Search over the biaxial strain in the (001) plane for YInSiGeO7 (P1), target minimum direct gap 3.16 eV, tolerance 0.01 eV. Method PBE, program VASP 6.6.1. Only the following settings are open for runs: -1, 0, +1 and +2 %.

Initial setting 0 %. Result: 3.10 eV. The value is below the target, and the direction is not yet known. Second run at +1 % gives 3.03 eV.

From a linear estimate through the last two points, the target lies at about -0.9 %. The nearest setting available is -1 %, which gives 3.16 eV. The target was 3.16 eV, and this result is within tolerance. Done.